Question: which of 11 crystals of space group Pm has a density of 3.07 g/cm³, within 0.20 g/cm³? The density is calculated with PET-OMat-S in UPET, one candidate at a time. Each candidate's mean atomic mass, known in advance, is given below.

| candidate | mean atomic mass (u) |
|---|---|
| ZrCoPt2Si4 | 82 |
| MgHg3S4 | 94 |
| ZnCd2HgSe2S2 | 89 |
| Mg3CdO4 | 31 |
| HfTa2W2MoC6 | 90 |
| V3Ni4Si | 52 |
| Fe3CoSe2S2 | 56 |
| In3BP4 | 60 |
| TiNi2PdSi4 | 48 |
| Na6Mn2AsPC2O14 | 23 |
| ScAlN2 | 25 |

Earlier results for crystals of space group Pm show that those with a higher mean atomic mass mostly have a higher density. This guides the choice.

First candidate: Mg3CdO4, with 3.88 g/cm³. Since the value is too high, the next candidate has a lower mean atomic mass: Na6Mn2AsPC2O14, with 23 u. Result: 3.00 g/cm³. This crystal meets the target 3.07 g/cm³, and the search ends.